GaCuO2 (R-3m): matching a target volume per atom through the share of Ga replaced by Al

In this example we wanted to know at which share of Ga replaced by Al the volume per atom of GaCuO2 (R-3m) reached 10.40 Å³, within 0.06 Å³. We answered this with LDA calculations in CP2K. We could only run calculations at 0, 33.3, 66.7 and 100 %, so we limited the search to these settings.

We started at 100 % and got 9.61 Å³. We had started at one end of the range, and the result there was already too low. Because no setting lay further out on that side, the search could only continue in the other direction. The next run used 33.3 % and returned 10.36 Å³. That result fell within the tolerance of the target, and we ended the search after two runs.